For Ba2TaInO6 (P4/mmm), the task is to find the share of Ba replaced by Sr at which the volume per atom equals 14.346 Å³ to within 0.040 Å³. The runs below are PBE calculations done in VASP 6.6.1. Calculations are available at 0, 25, 50, 75 and 100 % and at no other settings.

A first calculation at 0 % yields 14.921 Å³. The first run was made at an extreme setting, and the result was above the target. This leaves settings on one side only. We therefore try 25 % next and obtain 14.741 Å³. Following a straight line through the last two points, the target should lie near 80 %. So the next run is at 75 %, the closest setting, and gives 14.357 Å³. Since this is close enough to 14.346 Å³, the search is complete.